Screening crystals of space group I4_1/amd by minimum direct gap

The task is to find, among 9 crystals of space group I4_1/amd, one whose minimum direct gap is 6.74 eV within 0.20 eV. The minimum direct gap comes from HSE06 calculations in the unnamed code, run for one candidate at a time. For each candidate, the mean nearest-neighbour distance from earlier calculations is as follows.

| candidate | mean nearest-neighbour distance (Å) |
|---|---|
| CaHfN2 | 2.218 |
| HfCdN2 | 2.215 |
| MgHfN2 | 2.194 |
| BiVO4 | 1.817 |
| HfSiO4 | 1.705 |
| TiO2 | 1.926 |
| LuVO4 | 1.789 |
| SrAg2S2 | 2.506 |
| BaCu2O2 | 1.993 |

The choice follows a trend seen in earlier results for crystals of space group I4_1/amd: those with a larger mean nearest-neighbour distance mostly have a smaller minimum direct gap. For MgHfN2, the first candidate, the result is 1.79 eV. Too low. The next candidate is HfSiO4, whose mean nearest-neighbour distance is smaller at 1.705 Å, and it gives 7.63 eV. The straight line through the two most recent results crosses the target at a mean nearest-neighbour distance of about 1.780 Å. LuVO4, at 1.789 Å, is the closest candidate left and gives 4.59 eV. The closest we got was 7.63 eV for HfSiO4. Based on the computed values and the rule the search followed, the mean nearest-neighbour distance we are looking for should lie between 1.705 Å and 1.789 Å. There is no untried candidate in that range, so the search stops here.